At what biaxial strain in the (0001) plane does the density of TaW2N3 (P-6m2) come to 15.1 g/cm³, within 0.1 g/cm³? Calculations with PBE in ABINIT 10.8.3 will settle this. The calculations are limited to a fixed set of settings, namely -2, -1, 0, +1 and +2 %, and no values in between are available.

A first run at 0 % yields 15.5 g/cm³. The value so far is too high. Since stretching a crystal usually lowers its density, the next setting should lie on the side this indicates, and so we take +2 %, which gives 15.1 g/cm³. This is within the tolerance, and the search is complete after two runs.